**WSi2 (I4/mmm): finding the thickness of a film with (001) faces that gives a chosen mean nearest-neighbour distance**

Goal: find the thickness of a film with (001) faces at which WSi2 (I4/mmm) has a mean nearest-neighbour distance of 2.5449 Å (±0.0030 Å). All runs used PET-MAD-S 1.6 in UPET 0.3.1. Runs are only available at 3.9, 7.8, 11.7 and 15.6 Å.

First run at 15.6 Å, result 2.5663 Å. The value from the first run, at the edge of the available settings, is too high. That leaves one direction only, and 7.8 Å gives 2.5459 Å. That meets the target: 7.8 Å gives 2.5459 Å, against 2.5449 Å, after two runs.